The aim is to find the pressure that gives Mg2SiGeN4 (Pc) an electronic permittivity of 4.658, within 0.005. This is worked out with a series of calculations using PBEsol in the unnamed code. The choice is limited to the settings that can actually be calculated, namely 0, 2.5, 5 and 10 GPa.

At 0 GPa, the first calculation comes out at 4.717. The opening run sat at one end of the range of settings, and its value was too high. With only one direction left to explore, we move to 2.5 GPa, which produces 4.687. A linear estimate from the last two runs points to about 4.9 GPa. The nearest setting we can use is 5 GPa, and it gives 4.660. This meets the target of 4.658 within the tolerance, so no further runs are needed. In all, the search took three runs.